## Screening of crystals that contain gadolinium for a target formation energy

Calculations with MACE-MPA-0 in MACE are made, candidate by candidate, to find which of 12 crystals that contain gadolinium reaches a formation energy of -1.6927 eV/atom within 0.0800 eV/atom. The volume per atom of each candidate is known from earlier calculations and is listed below.

```
candidate           volume per atom (Å³)
Gd3GaO6 (R3)                      13.925
GdTlTeSe (R3m)                    33.168
GdSeS (P4/nmm)                    21.778
LiGdSO (P4/nmm)                   16.391
GdY3Cu2O8 (Amm2)                  12.813
GdPd3B (Pm-3m)                    16.247
GdGa3B4O12 (R32)                   9.974
Gd4BiSbO4 (Pmmn)                  20.718
GdGa3O6 (C2/m)                    12.854
GdBi2BrO4 (P4/mmm)                18.096
LaGdCuO4 (Cmcm)                   13.825
LaGdRu4Si4 (Cmmm)                 17.530
```

Earlier results for crystals that contain gadolinium show that those with a larger volume per atom mostly have a higher formation energy. For crystals that contain gadolinium, this is used to guide the choice.

A value of -2.8042 eV/atom is calculated for the first candidate, GdY3Cu2O8.

With the result too low, Gd4BiSbO4 is calculated next, as its volume per atom of 20.718 Å³ is larger. The value obtained is -2.7567 eV/atom.

As the last value lies below the target, GdTlTeSe, with a larger volume per atom of 33.168 Å³, follows. It yields -1.2482 eV/atom.

With the result too high, GdSeS is calculated next, as its volume per atom of 21.778 Å³ is smaller. The value obtained is -1.7062 eV/atom.

The target of -1.6927 eV/atom is met, so this is the crystal that was looked for.